Using r2SCAN in the unnamed plane-wave code, I look for the thickness of a film with (110) faces at which the band gap of GaAlAs2 (I-42d) equals 1.25 eV, within 0.03 eV. Keep in mind that the calculations cover just 6, 10, 14 and 18 Å. Values in between were not computed.

The first calculation is at 14 Å. It gives 1.15 eV. The result falls short of the target, and a single run gives no direction. I therefore try 10 Å, which yields 1.13 eV. The last step went the wrong way, so I try 18 Å, on the other side. This gives 1.25 eV. This meets the target of 1.25 eV within the tolerance, and the search stops.